## Using biaxial strain in the (001) plane to adjust the in-plane stress of Ni2PdPtGe4 (Pm)

The goal is an in-plane stress of −6.2 GPa for Ni2PdPtGe4 (Pm), with a tolerance of 0.5 GPa. We vary the biaxial strain in the (001) plane and calculate each case with PBEsol in VASP 6.6.1. Runs can only be made at -2.4, -1.2, +1.2 and +2.4 %.

At +1.2 %, the starting point, the value comes out as 2.6 GPa.

Here the result is too high. Since more stretching needs more tensile stress, we can tell where to look rather than guess. The next run uses −2.4 %, and it yields −5.9 GPa.

At −2.4 % we obtain −5.9 GPa, and the target is met. In total the search took two runs.